Biaxial strain in the (001) plane as a control parameter for the density of PdPt2Te3 (Cmc2_1)

At which biaxial strain in the (001) plane does the density of PdPt2Te3 (Cmc2_1) reach 10.819 g/cm³, within 0.020 g/cm³? This section answers the question with PET-OMat-S calculations in UPET. Calculations are available only at -2, -1, 0, +1 and +2 %.

The first run, at 0 %, gives 10.916 g/cm³. So far the value is too high. It is known that stretching a crystal usually lowers its density. The next run accordingly used +2 % and obtained 10.696 g/cm³. From a linear estimate through the last two points, the target lies at about +0.9 %. The next run therefore uses +1 % and gives 10.807 g/cm³. This meets the target 10.819 g/cm³ within the tolerance, and no further run is needed.